Which of 12 crystals of space group I4mm has a shear modulus of 72 GPa, within 4 GPa? The shear modulus is calculated with SevenNet-l3i5 in SevenNet 0.13.0, one candidate at a time.

Known values of the mean nearest-neighbour distance, from earlier calculations:

| candidate | mean nearest-neighbour distance (Å) |
|---|---|
| Zr4Ti4ZnAg3 | 2.87 |
| Al4CoNiAg2 | 2.57 |
| TaWGe | 2.73 |
| Zr4Ti4CdAg3 | 2.90 |
| TaNbVC3 | 2.14 |
| LaTiAgO4 | 2.07 |
| YScInN3 | 2.28 |
| Fe4Ni3 | 2.48 |
| Zr2NbCN2 | 2.24 |
| Al3NiRu | 2.51 |
| CrAlMo | 2.61 |
| VWGe | 2.67 |

The choice is guided by earlier results for crystals of space group I4mm: where the mean nearest-neighbour distance is larger, the shear modulus is mostly lower.

The search starts with Zr4Ti4ZnAg3, which gives 26 GPa. The result falls short of the target, so a crystal with a smaller mean nearest-neighbour distance follows. CrAlMo, with 2.61 Å, gives 58 GPa. Linear estimate: a mean nearest-neighbour distance of about 2.50 Å. Nearest remaining candidate: Al3NiRu, at 2.51 Å. Result: 41 GPa. Al3NiRu breaks the rule of thumb by moving away from the target. The mean nearest-neighbour distance is not the only factor. The search continues from here. Since the value is too low, YScInN3 is tried next for its smaller mean nearest-neighbour distance of 2.28 Å. It gives 91 GPa. Too high. Next comes Fe4Ni3, with a larger mean nearest-neighbour distance of 2.48 Å. Result: 73 GPa. A match. Search finished after five runs.